At which biaxial strain in the (100) plane does Ga3In5Te8 (C2) reach a volume per atom of 30.1 Å³, within 0.1 Å³? PET-OMAD-S calculations in UPET answer this. Only the settings -0.8, 0, +0.8 and +1.6 % are available for runs.

The run at +0.8 % comes out at 29.8 Å³. The current value is too low. As stretching a crystal usually gives it more volume, +1.6 % is the setting to try next. It gives 30.1 Å³. The result is close enough to 30.1 Å³, so the search is complete after two runs.